Screening sodium vacancies for a given defect formation energy

Among 9 sodium vacancies, one with a defect formation energy of 3.66 eV, within 0.10 eV, is sought. Calculations use PBEsol in VASP 6.6.1, for one candidate at a time. For each candidate, the outward shift of the neighbours is known from earlier work. The table collects these results.

```
candidate  crystal structure                                       defect  mean outward shift of neighbours (Å)
NaSbO3                   R-3                 Na vacancy, cell of 39 atoms                                  0.04
NaTi2BiO6                 R3                 Na vacancy, cell of 39 atoms                                  0.06
NaCrO2                  R-3m                 Na vacancy, cell of 27 atoms                                  0.05
Cs2NaAsO4             P2_1/m                 Na vacancy, cell of 31 atoms                                  0.12
NaNO3                   R-3c                 Na vacancy, cell of 39 atoms                                  0.09
NaSrAs                 P-62m                 Na vacancy, cell of 26 atoms                                 −0.04
Na2Au                 I4/mcm                 Na vacancy, cell of 23 atoms                                 −0.04
Na2Be3S4               P-6m2  Na vacancy (12-fold site), cell of 26 atoms                                 −0.02
NaI                rock salt                 Na vacancy, cell of 31 atoms                                  0.05
```

In earlier results for sodium vacancies, the outward shift of the neighbours and the defect formation energy mostly rise together. A larger outward shift of the neighbours thus points to a higher defect formation energy. This guides the choice. The search begins with the Na vacancy in Cs2NaAsO4, which gives a defect formation energy of 4.20 eV. This lies above the target. We therefore try the Na vacancy in NaNO3, whose outward shift of the neighbours is smaller, at 0.09 Å. Its result is 4.81 eV. The calculation for the Na vacancy in NaNO3 moved away from the target. So the rule based on the outward shift of the neighbours does not always hold. The search proceeds. Since the result is too high, the Na vacancy in NaI comes next. Its outward shift of the neighbours of 0.05 Å is smaller. The calculation gives 3.64 eV. This meets the target of 3.66 eV, so the search ends here.